This search looks for the pressure that brings the elastic constant C11 of Pd (fcc) to 268.8 GPa. A deviation of up to 2.0 GPa is accepted. All runs use PBEsol in VASP. Runs were possible only at the settings 0, 2, 4, 6 and 8 GPa.

At 0 GPa, the calculation yields 244.9 GPa. Since the first setting lies at one end of the range, a result that is too low leaves only one side open. The search moves to 4 GPa. This run gives 269.9 GPa. This is close enough to the target value of 268.8 GPa. The search therefore ends.